### Searching crystals of space group Cm for a crystal with a wanted minimum optical phonon frequency

This search covers 9 crystals of space group Cm and targets a minimum optical phonon frequency of 86.42 cm⁻¹ within 3.00 cm⁻¹. The minimum optical phonon frequency is calculated for each candidate in turn, with PET-MAD-S 1.6 in UPET. The table below lists the bulk modulus for every candidate, taken from earlier calculations.

| candidate | bulk modulus (GPa) |
|---|---|
| TiTa2Nb3N6 | 263 |
| Sc5GaN6 | 151 |
| ZnCd3Se4 | 50 |
| TaWSi3Ge | 169 |
| Cd5HgTeSe5 | 45 |
| Mg2Hg2TeSe3 | 43 |
| Ti2RuWO8 | 165 |
| Al3GaB2P6 | 98 |
| Hg2SeS | 50 |

Among crystals of space group Cm, a higher bulk modulus has mostly gone with a higher minimum optical phonon frequency in earlier results. We use this to pick candidates.

Starting with Mg2Hg2TeSe3, we obtain a minimum optical phonon frequency of 22.07 cm⁻¹. The value is too low, and Sc5GaN6, having a higher bulk modulus of 151 GPa, is therefore examined. It gives 72.54 cm⁻¹. By a linear estimate the target lies at a bulk modulus of about 181 GPa. TaWSi3Ge (169 GPa) is the nearest candidate left and gives 142.86 cm⁻¹. Fitting a straight line to the last two results gives a bulk modulus near 155 GPa. Running Ti2RuWO8, at 165 GPa, yields 78.36 cm⁻¹. The search ends without a hit. Going by the results so far and the rule we followed, the bulk modulus of the wanted crystal should lie between 165 GPa and 169 GPa. None of the untried candidates meets this. For reference, the nearest result was 78.36 cm⁻¹, for Ti2RuWO8.